### Selection among crystals that contain calcium by elastic constant C12

The question is which of 16 crystals that contain calcium has an elastic constant C12 of 74.31 GPa, within 4.00 GPa. The elastic constant C12 is calculated for one candidate at a time with SevenNet-0 in SevenNet.

From earlier calculations, the mean nearest-neighbour distance of the candidates is as follows.

```
candidate          structure  mean nearest-neighbour distance (Å)
CaV2O6                 Fm-3m                                 1.97
Ca3GeAs                Pm-3m                                 2.99
Ca2TiSnO6             P4/mmm                                 2.13
Ca3Ag3As2P             P-62m                                 2.82
BaCaNb2O6             P4/mmm                                 2.22
CaTiO3      cubic perovskite                                 2.11
CaAgAs              P6_3/mmc                                 2.81
CaLi5                 P6/mmm                                 2.98
Ca3BPO3             P6_3/mmc                                 1.97
Ca3GeP                 Pm-3m                                 2.91
Ca2ZnCl2O2            I4/mmm                                 2.35
CaNb2O6                Fm-3m                                 2.09
CaAl2SnO6                R-3                                 1.96
CaRh2O4               spinel                                 2.11
Ca3SnS                 Pm-3m                                 2.87
CaSe               rock salt                                 2.98
```

In earlier results for crystals that contain calcium, the mean nearest-neighbour distance and the elastic constant C12 mostly move in opposite directions, a larger mean nearest-neighbour distance corresponding to a lower elastic constant C12. This trend directs the search. Starting with BaCaNb2O6, one obtains 105.78 GPa. The result exceeds the target. The next candidate is therefore CaAgAs, whose mean nearest-neighbour distance is larger at 2.81 Å. Its result is 71.80 GPa. This crystal is therefore the one sought, and the search ends.